I searched 12 films with (0001) faces for a work function of 3.770 eV, with a tolerance of 0.070 eV, calculating one candidate at a time with PBE in Quantum ESPRESSO 7.5.

For each candidate, the mean nearest-neighbour distance is known from earlier calculations and is shown below.

| candidate | crystal structure | film | mean nearest-neighbour distance (Å) |
|---|---|---|---|
| GeSnBr(0001) | – | 7 Å, H-capped, Br at the surface | 2.50 |
| CuPd(0001) | – | 8 Å, Pd at the surface | 2.52 |
| Mg3Au(0001) | P6_3/mmc | 8.6 Å | 2.79 |
| CuAu2(0001) | P-3m1 | 20.1 Å | 2.68 |
| NbMo2(0001) | CdI2 type | 5.6 Å | 2.54 |
| LiMg2(0001) | P6_3/mmc | 7.6 Å | 3.10 |
| Li(0001) | hcp | 7.6 Å | 2.98 |
| Sc2Hf3Cd3(0001) | – | 10 Å, Cd at the surface | 3.00 |
| Cu(0001) | hcp | 12.6 Å | 2.56 |
| WMo3(0001) | R-3m | 3.7 Å | 2.46 |
| Ru(0001) | hcp | 6.4 Å | 2.60 |
| TaCo3(0001) | R-3m | 10.4 Å | 2.49 |

For films with (0001) faces, earlier results show that those with a larger mean nearest-neighbour distance mostly have a smaller work function, so I used that to guide the choice.

1. First I calculated GeSnBr(0001) and got 5.728 eV.
2. This is too high, so a crystal with a larger mean nearest-neighbour distance is next: Sc2Hf3Cd3(0001), with 3.00 Å. It gives 3.937 eV.
3. Fitting a straight line to the last two results, the target should be at a mean nearest-neighbour distance of roughly 3.05 Å. The closest remaining candidate is LiMg2(0001) (3.10 Å), which gives 3.803 eV.

That matches 3.770 eV, so this is the crystal I was after, found in three runs.